Finding the biaxial strain in the (001) plane that gives NbCo4Mo (F-43m) its target density of states near the Fermi level

At which biaxial strain in the (001) plane does the density of states near the Fermi level of NbCo4Mo (F-43m) come to 1.658 states/eV per atom, within 0.007 states/eV per atom? We answer this with PBE runs in GPAW. We take structures that were relaxed beforehand with PBEsol, not with the method of these calculations. The only settings we can calculate are -3.6, -2.4, -1.2 and 0 %.

First run at 0 %: 1.796 states/eV per atom.

Since the first run already uses an extreme setting and its value is too high, the search can only move one way. -1.2 % is next and gives 1.761 states/eV per atom.

We continue in the same direction, to -2.4 %, since the last step falls short. Result: 1.713 states/eV per atom.

Drawing a straight line through the last two points puts the target near -3.8 %. At -3.6 %, the nearest option, we obtain 1.657 states/eV per atom.

That is within the tolerance. The search takes four runs in total.